The question addressed is which pressure brings the lattice parameter a of CdO (rock salt) to 4.661 Å, within 0.006 Å. Answers are obtained from PBEsol calculations carried out in Quantum ESPRESSO. Within this study, a crystal can be evaluated at 0, 3, 6 and 12 GPa only.

The initial setting is 6 GPa. This gives 4.644 Å. The result up to this point is too low. Given that pressure usually shortens the lattice parameters, the setting 3 GPa is examined next. It gives 4.672 Å. The search ends without a setting that satisfies the tolerance. Between the neighbouring settings 3 GPa and 6 GPa the result passes the target of 4.661 Å, but neither is close enough. The best available is 3 GPa, at 4.672 Å. Linear interpolation places the target at about 4.2 GPa.